**Searching films with (001) faces for a target density of states near the Fermi level**

Which of 12 films with (001) faces has a density of states near the Fermi level of 1.917 states/eV per atom, to within 0.080 states/eV per atom? We calculate the density of states near the Fermi level one candidate at a time with r2SCAN+SOC in the unnamed plane-wave code.

The mean nearest-neighbour distance of each candidate is known from previous calculations and is given in the table.

```
candidate      crystal structure                     film  mean nearest-neighbour distance (Å)
Ta4NbC4(001)                I4/m                    4.4 Å                                 2.15
Hf2TiCN2(001)             I4/mmm                   13.7 Å                                 2.18
Cu3Sn(001)                  Pmmn                   14.3 Å                                 2.59
Nb(001)                      bcc                   14.7 Å                                 2.80
HfTi4N4(001)                I4/m                    8.4 Å                                 2.05
HfTa2C3(001)              I4/mmm                   13.5 Å                                 2.19
YSc(001)                       –  10 Å, Sc at the surface                                 3.30
ZrN(001)               rock salt                    9.1 Å                                 2.21
Y(001)                         –   10 Å, Y at the surface                                 3.47
ThB12(001)                 Fm-3m                   11.3 Å                                 1.78
Nb2W(001)                 I4/mmm                    9.7 Å                                 2.75
HfC(001)               rock salt                   11.6 Å                                 2.27
```

The choice is guided by a trend seen in earlier results for films with (001) faces: a larger mean nearest-neighbour distance mostly means a higher density of states near the Fermi level.

1. Our first choice is HfTi4N4(001), with a result of 0.454 states/eV per atom.
2. We need a higher value, so we choose Nb(001) with its larger mean nearest-neighbour distance of 2.80 Å. It gives 1.058 states/eV per atom.
3. The result is below the target. Next is YSc(001), with a larger mean nearest-neighbour distance of 3.30 Å, which gives 2.567 states/eV per atom.

The search ends here without a match. Going by the results so far and the rule that guided the search, the crystal we want should have a mean nearest-neighbour distance between 2.80 Å and 3.30 Å, but none of the candidates we have not yet tried falls in that range. The closest result was that of YSc(001), at 2.567 states/eV per atom.